Calculations with r2SCAN in VASP are used to determine the pressure at which Ti6GaBSb (P-6) has a change in volume per atom of -5.13 %, within 0.30 %. Calculations are available only at 4, 8, 12 and 16 GPa, so the question can be answered only for these settings.

Starting at 16 GPa, the calculation returns -9.12 %. Because the opening run at the extreme end of the range already produced a value below the target, the search could move in one direction only. At 12 GPa the result was -7.21 %.

According to a linear estimate from the last two runs, the target lies at about 7.6 GPa. A run at the nearest available setting, 8 GPa, gives -5.09 %. This lies within the tolerance, and the search ends.